The question is at which pressure the mean nearest-neighbour distance of VAl3 (I4/mmm) reaches 2.5788 Å, within 0.0030 Å. Calculations with r2SCAN in VASP provide the answer. Only the settings 0, 3, 6 and 12 GPa can be examined, as the runs are restricted to these values.

Starting at 0 GPa, the calculation gives 2.6460 Å. Because pressure usually brings the atoms closer together, a result that is too high points to the side of the range where 3 GPa lies, and the run at that setting gave 2.6272 Å. A linear estimate based on the two most recent runs places the target near 10.7 GPa, so the next calculation is made at 12 GPa, the closest available setting. It yields 2.5792 Å. That result falls within the tolerance, which brought the search to an end.